# Search among crystals that contain rhenium for a crystal with a set mean nearest-neighbour distance

The question addressed is which of 15 crystals that contain rhenium has a mean nearest-neighbour distance of 2.74 Å, within 0.03 Å. The mean nearest-neighbour distance is calculated one candidate at a time with PBEsol in VASP 6.6.1.

Each candidate is listed below with its mean atomic mass, which was known beforehand.

| candidate | mean atomic mass (u) |
|---|---|
| GaIrRe6 (P4/nmm) | 172.4 |
| Rh5Re3 (Pmm2) | 134.1 |
| ReSnO5 (Amm2) | 55.0 |
| ErPt4Re (F-43m) | 189.0 |
| Hg2Re2O7 (Fd-3m) | 80.5 |
| CsReO4 (I4_1/amd) | 63.9 |
| CoReGe2 (P2_1) | 97.6 |
| Re3N (P-6m2) | 143.2 |
| ZnReS4 (P2/m) | 63.3 |
| Ca3MnReSe7 (I4mm) | 76.2 |
| AuReO4 (I4_1/a) | 74.5 |
| TaReWP3 (Cm) | 107.3 |
| Re3Mo (I4/mmm) | 163.6 |
| V2ReW (Heusler) | 118.0 |
| Sr2ScReO6 (Fm-3m) | 50.2 |

In choosing candidates, use is made of earlier results for crystals that contain rhenium, in which a larger mean nearest-neighbour distance was mostly found where the mean atomic mass was higher.

A first calculation was made for Re3N, giving 2.28 Å. Since the result was too low, ErPt4Re was chosen next for its higher mean atomic mass of 189.0 u. A value of 2.75 Å was obtained. The target of 2.74 Å is met by this crystal, so the search is ended here.